**Which of the crystals of space group R3 has the wanted minimum optical phonon frequency**

Of 12 crystals of space group R3, I want the one whose minimum optical phonon frequency is 71.5 cm⁻¹, within 3.0 cm⁻¹. Calculations with PET-OMat-S in UPET 0.3.1 are done for one candidate at a time.

Earlier calculations already give the mean nearest-neighbour distance for every candidate. These values are collected in the following table.

| candidate | mean nearest-neighbour distance (Å) |
|---|---|
| ZrHfMo4N6 | 2.203 |
| TiMn2SnO6 | 2.017 |
| CrFe3O6 | 1.990 |
| CdCo2SnO6 | 1.970 |
| TaWMoAs3 | 2.578 |
| Al4NiCu3 | 2.459 |
| Ti2ZnNiO6 | 1.917 |
| Sc2FeBiO6 | 2.078 |
| Pd4Si3Ge | 2.581 |
| LaSc2FeO6 | 2.097 |
| Al4Co3Ni | 2.395 |
| ScRuBi2O6 | 2.129 |

Earlier results for crystals of space group R3 show that those with a larger mean nearest-neighbour distance mostly have a lower minimum optical phonon frequency. This guides the choice of the next candidate.

CrFe3O6 is calculated first and gives 177.1 cm⁻¹. That is too high, so the next candidate should have a larger mean nearest-neighbour distance: Pd4Si3Ge, with 2.581 Å. It gives 66.1 cm⁻¹. The last two results, on a straight line, call for a mean nearest-neighbour distance near 2.552 Å. TaWMoAs3 comes closest with 2.578 Å and gives 117.6 cm⁻¹. Summary after three runs: the search found no crystal. With 71.5 cm⁻¹ as the target, the search rule and the results in hand place the wanted mean nearest-neighbour distance between 2.578 Å and 2.581 Å, and no remaining candidate has a value there. The closest result was 66.1 cm⁻¹, for Pd4Si3Ge.